Finding a given density among crystals of space group Pmm2

Candidates: 8 crystals of space group Pmm2. Target density 8.9 g/cm³ ± 0.3 g/cm³. One calculation per candidate, PET-OMat-S, UPET.

Mean atomic mass of each candidate, already known:

```json
[
  {"candidate": "AlCu4Ag3", "mean atomic mass (u)": 76},
  {"candidate": "HfNbW2Si4", "mean atomic mass (u)": 94},
  {"candidate": "FeNiPt2", "mean atomic mass (u)": 126},
  {"candidate": "In2Cd3Pt3", "mean atomic mass (u)": 144},
  {"candidate": "Ti2NbMoSi4", "mean atomic mass (u)": 50},
  {"candidate": "Co4Cu5Pt3", "mean atomic mass (u)": 95},
  {"candidate": "Mn4Fe3CoPt4", "mean atomic mass (u)": 102},
  {"candidate": "Be3BiP", "mean atomic mass (u)": 53}
]
```

Guide for the search: in earlier results for crystals of space group Pmm2, density mostly rises with mean atomic mass, a higher mean atomic mass going with a higher density. The first candidate, FeNiPt2, gives 15.2 g/cm³. Above target, so lower mean atomic mass next: Be3BiP, mean atomic mass 53 u, gives 5.4 g/cm³. Linear estimate puts the mean atomic mass at about 79 u, so AlCu4Ag3 (76 u) is next. It gives 8.7 g/cm³. This crystal fits. No further candidates checked.